Using PET-OMAD-S in UPET 0.3.1, I searched for the share of K replaced by Cs at which KI (rock salt) has a Debye temperature of 112 K, with a tolerance of 2 K. The calculations were limited to the settings 0, 25, 75 and 100 %. Any answer therefore refers to one of these values rather than to a point in between.

I started at 100 %, which gives 86 K. The first run used the setting at one end of the available range, and the value it gave was too low. This meant that only the settings on one side of it were left to try, so the next run used 75 %, which gave 93 K. A linear estimate based on the last two runs gives about 7 %. The nearest available setting is 0 %, and there the result is 123 K. The last two runs, joined by a straight line, point to about 28 %. At 25 %, the closest setting to that, the value is 112 K. As this falls within the tolerance, no further runs were needed.